Substitution energy as a selection criterion for sulfur-doped crystals that contain nitrogen

The task is to find, among 8 sulfur-doped crystals that contain nitrogen, one with a substitution energy of 2.50 eV ± 0.04 eV. The candidates are calculated one after another with PBEsol in GPAW 26.7.0.

The table below gives the distance to the site's neighbours of every candidate, taken from earlier calculations.

```
candidate  crystal structure                     defect  mean distance to neighbours (Å)
Ge3N4                  I-43d  S-doped, cell of 28 atoms                            2.253
ZrN                rock salt  S-doped, cell of 32 atoms                            2.460
Si3N4                   P31c  S-doped, cell of 28 atoms                            2.178
HfN                rock salt  S-doped, cell of 32 atoms                            2.437
SiGe5N8                   Pm  S-doped, cell of 28 atoms                            2.226
MoN                   P6_3mc  S-doped, cell of 32 atoms                            2.348
Si2GeN4                 Imma  S-doped, cell of 28 atoms                            2.222
TiN                rock salt  S-doped, cell of 32 atoms                            2.314
```

For sulfur-doped crystals that contain nitrogen, earlier results suggest that a larger distance to the site's neighbours usually comes with a lower substitution energy, so the choice follows that trend. The first candidate is S-doped MoN. Its substitution energy comes out as 1.70 eV. The last value is too low. Choosing a smaller distance to the site's neighbours leads to S-doped SiGe5N8, with a distance to the site's neighbours of 2.226 Å, which gives 3.11 eV. A straight line through the last two results puts the target at a distance to the site's neighbours of about 2.279 Å. Of the remaining candidates, S-doped Ge3N4 comes nearest (2.253 Å) and gives 2.51 eV. This matches the target of 2.50 eV within the tolerance. The crystal sought has been found.